We search 10 crystals of space group Pm that contain sulfur for a mean nearest-neighbour distance of 2.4754 Å, allowing 0.0200 Å either way. One candidate at a time, the mean nearest-neighbour distance is calculated with LDA in CP2K.

We already know the mean atomic mass of all candidates, as the following table shows.

| candidate | mean atomic mass (u) |
|---|---|
| Zn2CdHgSe2S2 | 83.23 |
| Mo4Te3S5 | 77.24 |
| Sn6Te2Se3S | 103.04 |
| Cu3PS4 | 43.73 |
| Bi2Sb2Te2Se3S | 118.57 |
| Zn2CdHgS4 | 71.50 |
| GeSnSe2S2 | 68.90 |
| TiMoS4 | 45.34 |
| Ge6Te2Se3S | 80.00 |
| Pb6Te2Se3S | 147.28 |

Earlier results show that, for crystals of space group Pm that contain sulfur, the mean nearest-neighbour distance is mostly larger where the mean atomic mass is higher. This is the rule we use to pick candidates.

We begin with Bi2Sb2Te2Se3S, which gives 2.8415 Å.

That is too high, so next we take a crystal with a lower mean atomic mass: Mo4Te3S5, whose mean atomic mass is 77.24 u. It gives 2.4692 Å.

This is the crystal we were looking for.